## Selecting from crystals of four elements by density

Among 10 crystals of four elements, I searched for one whose density is 4.88 g/cm³ to within 0.20 g/cm³. Each candidate was calculated separately with SevenNet-0 in SevenNet 0.13.0.

Below, each candidate is shown with its mean atomic mass, known in advance.

```
candidate	mean atomic mass (u)
Li3Ni3TeO8 (R-3m)	30.2
Sc2HfPbO6 (P4/mmm)	57.2
NbAlPb2O6 (P4/mmm)	63.0
Si3GeN4O2 (P1)	24.5
LaFe2BiO6 (R3)	55.6
Mg4ScAlO7 (P6_3/mmc)	21.6
LaMgTiO4 (I4mm)	39.3
In2BAs2P (I-4m2)	70.2
ZrGeSn2O8 (I-4)	44.1
KVAg2F6 (Fm-3m)	42.0
```

To choose among the candidates, I rely on earlier results for crystals of four elements, which show that those with a higher mean atomic mass mostly have a higher density. I began with NbAlPb2O6, whose density I calculated as 8.25 g/cm³. To bring the value down, I picked Li3Ni3TeO8, with a lower mean atomic mass (30.2 u), and got 4.88 g/cm³. This is the crystal the search was meant to find, and no further candidates need checking.